This search looks for a crystal with a minimum direct gap of 0.27 eV, within 0.06 eV, among 16 crystals that contain indium. Each candidate in turn gets an HSE06+D3(BJ) calculation in VASP 6.6.1. A relaxation with PBE precedes these calculations and supplies the crystal structures. The following table gives the mean atomic mass of the candidates, known before the search.

| candidate | structure | mean atomic mass (u) |
|---|---|---|
| GaIn2AsP2 | Imm2 | 73 |
| AlIn5As4P2 | Cm | 80 |
| AlIn2As3 | P3m1 | 80 |
| LiInTe2 | I4/mcm | 94 |
| AlInS3 | R3c | 48 |
| AlIn5P6 | P3m1 | 66 |
| GaIn2As3 | I-4m2 | 87 |
| AlIn2As2P | I-4m2 | 73 |
| AlInSbAs | Pmm2 | 85 |
| Ga2InAs3 | P6_3mc | 80 |
| AlIn5N6 | P3m1 | 57 |
| InN | wurtzite | 64 |
| AlIn3As3P | Pm | 78 |
| AlIn3As4 | Pmm2 | 84 |
| AlIn3P4 | Amm2 | 62 |
| GaInSbAs | R3m | 95 |

The search draws on earlier results for crystals that contain indium, which show that a higher mean atomic mass mostly comes with a smaller minimum direct gap. First, we calculate AlIn3As4 and obtain 0.68 eV. To bring the result down toward the target, we choose a higher mean atomic mass: LiInTe2 with 94 u, giving 1.33 eV. The result for LiInTe2 moves away from the target, against the rule of thumb, so the mean atomic mass does not decide the outcome alone. The search continues. Since the value is too high, the next choice is GaInSbAs, with a higher mean atomic mass of 95 u. The calculation returns 0.25 eV. That identifies the crystal in question, which ends the search after three runs.